### Biaxial strain in the (0001) plane as a control on the density of ZrHfTiPb3O9 (P3m1)

At which biaxial strain in the (0001) plane does the density of ZrHfTiPb3O9 (P3m1) reach 8.48 g/cm³, within 0.02 g/cm³? I answer this question with calculations using PET-MAD-S 1.6 in UPET 0.3.1. The available data are limited to the settings -1, 0, +1 and +2 %.

I started the search at 0 %, where the value comes out as 8.69 g/cm³.

The search has so far produced a value that is too high. As stretching a crystal usually lowers its density, the setting to try next is +2 %. Its result is 8.48 g/cm³. This meets the target of 8.48 g/cm³ within the tolerance, which concludes the search.